# Pressure required for a target lattice parameter a in NaBiS2 (P4/mmm)

NaBiS2 (P4/mmm): the pressure is sought at which the lattice parameter a equals 4.0071 Å within 0.0050 Å. Runs use SevenNet-l3i5 in SevenNet. Runs are available only at 0, 1, 2, 3 and 4 GPa.

At 3 GPa the result is 4.0259 Å. Current result: too high. Because pressure usually shortens the lattice parameters, the search moves to 4 GPa. Result: 4.0053 Å.

The result lies within tolerance. Total: two runs. Exactly 4.0071 Å corresponds, by interpolation, to about 3.91 GPa.